Mean nearest-neighbour distance of CrReO4 (Immm) as a function of strain along [001] under uniaxial stress

Target for CrReO4 (Immm): mean nearest-neighbour distance of 1.938 Å, tolerance 0.001 Å. The setting varied is strain along [001] under uniaxial stress. Calculations use PBE in VASP. Only 0, +0.75, +1.5 and +2.25 % are open for calculation.

The starting run, at +2.25 %, yields 1.942 Å. Current result: too high. Because stretching a crystal usually moves its atoms apart, +0.75 % is the setting to try next. The run gives 1.934 Å. A straight line through the last two runs reaches the target near +1.50 %. Nearest available setting +1.5 % gives 1.938 Å. The target is met within tolerance after three runs. No further runs.